For W3Se2S4 (single layer), we search for the biaxial strain in its plane that brings the film height to 3.256 Å, within 0.005 Å. Each run uses CHGNet 0.3.0 in the chgnet package. Only the settings -1.2, 0, +1.2 and +2.4 % are available for a run, and the search stays within them.

Starting at +2.4 %, we find 3.227 Å. The search starts at the end of the available range, but the value there is too low. As a result, every remaining candidate lies on one side, and 0 % comes next. It yields 3.302 Å. From a straight line through the last two points, the target lies at about +1.5 %. The nearest setting, +1.2 %, gives 3.258 Å. The run at +1.2 % gives 3.258 Å, which meets the target of 3.256 Å. The search takes three runs.

We now gather the runs described so far into one table, keeping the order in which they are carried out.

```
strain (%)  height (Å)
2.4              3.227
0                3.302
1.2              3.258
```